This search targets a mean nearest-neighbour distance of 2.4606 Å, within 0.0005 Å, for Si3Sn (P-4m2). The variable is the strain along [110] under uniaxial stress, and PBE calculations in the unnamed code supply each value. Runs are available at 0, +0.75, +1.5 and +2.25 % and at no other settings.

At 0 %, the first calculation yields 2.4546 Å. The value so far is too low. Since stretching a crystal usually moves its atoms apart, the search moves to +1.5 %, which gives 2.4607 Å. With this result inside the tolerance, the search concludes. From an interpolation between the runs, exactly 2.4606 Å falls at about +1.475 %.